Search among crystals of space group Fmmm for a set maximum zone-centre phonon frequency without LO shift

Task: find which of 10 crystals of space group Fmmm has a maximum zone-centre phonon frequency without LO shift of 279 cm⁻¹, within 7 cm⁻¹. The maximum zone-centre phonon frequency without LO shift is calculated for one candidate at a time, with MACE-MPA-0 in MACE. The search starts from the known mean atomic mass of each crystal, listed here.

\begin{tabular}{lr}
\hline
candidate & mean atomic mass (u) \\
\hline
Al2Co3Cu3 & 53 \\
HfTaSi & 129 \\
Al2Co3Ag3 & 69 \\
Al2Co3Au3 & 103 \\
Al2Co3Pt3 & 102 \\
TiTa2Al9 & 54 \\
TaAlN2O & 50 \\
Ag2W3 & 153 \\
W2MoSi6 & 70 \\
Nb2W3 & 147 \\
\hline
\end{tabular}

The choice follows a trend seen in earlier results. For crystals of space group Fmmm, those with a higher mean atomic mass mostly have a lower maximum zone-centre phonon frequency without LO shift.

Al2Co3Pt3 is calculated first and gives 296 cm⁻¹.

Above target. Next candidate: Al2Co3Au3, whose mean atomic mass is higher at 103 u. Result: 272 cm⁻¹.

This crystal fits the target 279 cm⁻¹. The search ends here, after two runs.